The search looks among 10 crystals that contain arsenic for one with a shear modulus of 30.38 GPa, within 1.00 GPa. Candidates are calculated one by one with PET-OMAD-S in UPET.

Earlier calculations provide the mean nearest-neighbour distance of all candidates. They are listed here.

| candidate | mean nearest-neighbour distance (Å) |
|---|---|
| Al10Sb3As2P5 (Pm) | 2.425 |
| YPtAs (half-Heusler) | 2.746 |
| BaNaAs (P-6m2) | 3.051 |
| In3BAs4 (P-43m) | 2.326 |
| B3AsPN (P3m1) | 1.797 |
| Al2BAs3 (P3m1) | 2.265 |
| YMg2AsC (P4mm) | 2.364 |
| Ga5InAs2P4 (P1) | 2.384 |
| BaSrPt2As2 (P-3m1) | 2.767 |
| Al4Sb3As (P-43m) | 2.563 |

For crystals that contain arsenic, earlier results link the mean nearest-neighbour distance to the shear modulus: where the mean nearest-neighbour distance is larger, the shear modulus is mostly lower. The choice of candidates follows this.

A first calculation for In3BAs4 yields 32.13 GPa. The result exceeds the target. YMg2AsC, whose mean nearest-neighbour distance is larger at 2.364 Å, follows and gives 52.41 GPa. The result for YMg2AsC moved away from the target, against the rule of thumb. So the mean nearest-neighbour distance is not all that counts, and the search goes on. Since the value is above the target, Al4Sb3As is chosen for its larger mean nearest-neighbour distance of 2.563 Å. Its result is 30.57 GPa. The search ends with Al4Sb3As: its value of 30.57 GPa meets the target after three runs.